Selecting among crystals that contain indium by mean nearest-neighbour distance

This search covers 12 crystals that contain indium. The goal is a mean nearest-neighbour distance of 2.170 Å within 0.010 Å, and candidates are calculated one after another using SevenNet-l3i5+D3(BJ) in SevenNet 0.13.0. Each candidate's mean atomic mass is known beforehand and appears in the table below.

| candidate | mean atomic mass (u) |
|---|---|
| AlGa4InN6 (Cm) | 42.1 |
| InN (zinc blende) | 64.4 |
| LuScIn2O6 (I-42m) | 54.6 |
| YInF6 (P4/mmm) | 39.7 |
| Be2InN2Cl (P-6m2) | 32.7 |
| YSc2In2N5 (R3m) | 47.8 |
| YGaIn4N6 (P3) | 58.5 |
| Ga3InTe4 (P3m1) | 104.3 |
| YScInN3 (Imm2) | 48.5 |
| GaInO3 (P6_3/mmc) | 46.5 |
| YInO3 (R32) | 50.3 |
| GaInO3 (R3c) | 46.5 |

For crystals that contain indium, previous results indicate that the mean nearest-neighbour distance mostly rises with the mean atomic mass: a higher mean atomic mass tends to mean a larger mean nearest-neighbour distance. The choice of candidate follows this trend.

Run 1: Ga3InTe4, giving 2.624 Å.

To bring the value down toward the target, we try a lower mean atomic mass. InN, at 64.4 u, gives 2.176 Å.

This crystal meets the target of 2.170 Å within the tolerance, so it is the one we were looking for, found after two runs.